# Matching a required band gap within crystals of space group P2_1/c

Of 11 crystals of space group P2_1/c, which reaches a band gap of 1.819 eV, within 0.080 eV? Calculations with LDA in GPAW 26.7.0 answer this, one candidate at a time. Before these calculations, each structure was relaxed with PBE. The mean atomic mass of each candidate is already known:

<table>
<tr><th>candidate</th><th>mean atomic mass (u)</th></tr>
<tr><td>YNbO4</td><td>41.0</td></tr>
<tr><td>PdTeSe</td><td>104.3</td></tr>
<tr><td>Pt2SiGe</td><td>122.7</td></tr>
<tr><td>ZnGeN2</td><td>41.5</td></tr>
<tr><td>Li2SO4</td><td>15.7</td></tr>
<tr><td>TiSnO4</td><td>38.4</td></tr>
<tr><td>SiGeO4</td><td>27.5</td></tr>
<tr><td>Co2SiGe</td><td>54.6</td></tr>
<tr><td>TaNO</td><td>70.3</td></tr>
<tr><td>ZnP2</td><td>42.4</td></tr>
<tr><td>Pb2O3</td><td>92.5</td></tr>
</table>

For crystals of space group P2_1/c, earlier results link a higher mean atomic mass to a smaller band gap in most cases. The choice follows this rule.

Starting with Co2SiGe gives a band gap of 0.000 eV.

The value lies below the target, so Li2SO4 is chosen for its lower mean atomic mass, 15.7 u. It yields 5.851 eV.

The last two results, joined by a straight line, suggest a mean atomic mass of about 42.5 u. The nearest candidate still available is ZnP2 at 42.4 u. It gives 0.632 eV.

Drawing a straight line through the two most recent results points to a mean atomic mass of roughly 36.3 u. Among the candidates left, TiSnO4 lies closest, at 38.4 u, and its calculation returned 1.747 eV.

That is close enough to the target, and this crystal is the one looked for.